Target: an effective electron mass of 0.33 mₑ, within 0.03 mₑ. Candidates: 11 crystals of space group R3m. Method: PBE+D3(BJ) in GPAW, one calculation per candidate. For every candidate, earlier calculations provide the band gap, listed below.

```
candidate,band gap (eV)
BaCO3,4.588
In2PCl,1.203
LiYPCl,1.887
AlBBiAs,0.329
GaInTeSe,0.389
Al2AsP,1.349
NaBiAsBr,0.835
Mg2AsI,0.837
Zn2PI,0.862
MoAsBr,0.409
GaSe,0.785
```

For crystals of space group R3m, earlier data suggest the band gap and the effective electron mass mostly rise together: a larger band gap usually means a larger effective electron mass. This steers the search.

The search opens with In2PCl, and the result is 0.20 mₑ. Below target. Next is LiYPCl, chosen for its larger band gap (1.887 eV), and it gives 0.78 mₑ. A straight line through the last two results puts the target at a band gap of about 1.356 eV. Of the crystals left, Al2AsP comes nearest, at 1.349 eV, and gives 0.32 mₑ. This crystal fits the target, and the search ends here.